The goal is a minimum direct gap of 2.7 eV, with a tolerance of 0.1 eV. We go through 10 crystals of space group R-3c one at a time and calculate the minimum direct gap with PBE in ABINIT.

The table below lists the known mean atomic mass for every candidate.

```
candidate  mean atomic mass (u)
Sc2O3                      27.6
Al2O3                      20.4
ScInO3                     41.6
LaGaO3                     51.3
AlBiO3                     56.8
MgCO3                      16.9
LiNbO3                     29.6
AlInO3                     38.0
GaF3                       31.7
ZnCO3                      25.1
```

Among crystals of space group R-3c, a higher mean atomic mass mostly goes with a smaller minimum direct gap, according to earlier results. The search uses this to choose among the candidates.

A calculation on Al2O3 opens the search and returns 5.9 eV. To bring the result down toward the target, we choose a higher mean atomic mass: LaGaO3 with 51.3 u, giving 3.4 eV. This is too high, so the next candidate has a higher mean atomic mass: AlBiO3, at 56.8 u. It gives 2.7 eV. This meets the target of 2.7 eV, and the search stops after three runs.